### Searching among films with (110) faces for a target work function

This part of the report searches 10 films with (110) faces for one with a work function of 4.765 eV, within 0.020 eV, and the work function of each candidate is calculated in turn with PBEsol in VASP. For each of the candidates, the mean nearest-neighbour distance had already been calculated previously, and the values are listed below.

| candidate | crystal structure | film | mean nearest-neighbour distance (Å) |
|---|---|---|---|
| Al4Cu(110) | I4/mmm | 8.0 Å | 2.6425 |
| SnP(110) | I4mm | 8.1 Å | 2.6204 |
| Co5Ni2(110) | – | 9 Å, Ni at the surface | 2.3859 |
| Mn2Fe3Ni5(110) | – | 9 Å, Mn at the surface | 2.4450 |
| Ni2IrRuSi4(110) | – | 8 Å, Ir at the surface | 2.4371 |
| VPtSi(110) | half-Heusler | 8.1 Å | 2.4399 |
| TiV2W(110) | Heusler | 6.5 Å | 2.5689 |
| TaNbMo2(110) | Heusler | 4.5 Å | 2.6314 |
| FePt(110) | P4/mmm | 9.5 Å | 2.6117 |
| FeCo(110) | CsCl type | 5.9 Å | 2.3863 |

Earlier results for films with (110) faces show that those with a larger mean nearest-neighbour distance mostly have a smaller work function, and this trend was used to guide the choice of candidates.

I started with TaNbMo2(110), and its work function comes out as 4.535 eV. Because the last result is too low, TiV2W(110) was taken next, as its mean nearest-neighbour distance of 2.5689 Å is smaller, and the calculation gives 4.755 eV. This is close enough to the target of 4.765 eV, so this crystal is the one that was sought, found after two runs.